# Setting the mean nearest-neighbour distance of RuS2 (Pa-3) by pressure

Calculations with PBEsol in Quantum ESPRESSO 7.5 are used to locate the pressure at which the mean nearest-neighbour distance of RuS2 (Pa-3) equals 2.2317 Å to within 0.0020 Å. Runs are available only at 0, 3, 6 and 9 GPa.

The search starts at 0 GPa, where the value is 2.2430 Å.
The last result is too high. Given that pressure usually brings the atoms closer together, the search continues with 6 GPa. The result there is 2.2210 Å.
A straight line through the last two runs reaches the target at about 3.1 GPa. The nearest available setting, 3 GPa, gives 2.2317 Å.
This meets the target of 2.2317 Å within the allowed deviation. No further runs are needed.